Target in-plane stress for WMoSi4 (Cmme): search over biaxial strain in the (010) plane

Calculations with CHGNet 0.3.0 in the chgnet package are used to determine the biaxial strain in the (010) plane at which the in-plane stress of WMoSi4 (Cmme) equals 3.4 GPa, within 0.4 GPa. Calculations are available only at the following settings: -2, -1, +1 and +2 %.

A first calculation at +1 % gives 1.7 GPa. It is known that more stretching needs more tensile stress. As the value was too low, the search moved to +2 %, and the result was 3.7 GPa. The deviation from the target is within the tolerance. The search therefore ends. Interpolation between the runs gives about +1.85 % as the setting for exactly 3.4 GPa.